Target: a band gap of 3.3 eV, within 0.2 eV. The candidates are 12 crystals of two elements. Their band gap is calculated one by one with HSE03 in VASP 6.6.1. The geometries were not relaxed in these runs. They had been relaxed with PBEsol before. Each candidate's mean atomic mass is given in the following table.

| candidate | mean atomic mass (u) |
|---|---|
| SrS (rock salt) | 59.8 |
| Sc2O3 (R-3) | 27.6 |
| ScCl3 (P6_3/m) | 37.8 |
| RuO2 (Pa-3) | 44.4 |
| Al2O3 (R-3c) | 20.4 |
| KC (Immm) | 25.6 |
| Na3P (P6_3/mmc) | 25.0 |
| ZrO2 (Pca2_1) | 41.1 |
| CdSe (zinc blende) | 95.7 |
| Ge3N4 (P6_3/m) | 39.1 |
| SiGe3 (P-4m2) | 61.5 |
| GaN (wurtzite) | 41.9 |

Earlier results for crystals of two elements show a trend. Those with a higher mean atomic mass mostly have a smaller band gap. This guides the choice. The rule applies only to crystals of two elements.

The opening candidate is RuO2, with a result of 0.0 eV. The result is too low. Next comes Al2O3, with a lower mean atomic mass of 20.4 u. Its value is 7.7 eV. Linear estimate: the target lies at a mean atomic mass of about 34.1 u. Among those left, ScCl3 is closest, with 37.8 u. It gives 4.3 eV. A straight line through the last two results puts the target at a mean atomic mass of about 42.9 u. Of the remaining candidates, GaN comes nearest, at 41.9 u. It gives 3.0 eV. Too low. The next pick is Ge3N4, whose mean atomic mass is lower, at 39.1 u. The result is 3.3 eV. This crystal is the one sought. The search ends.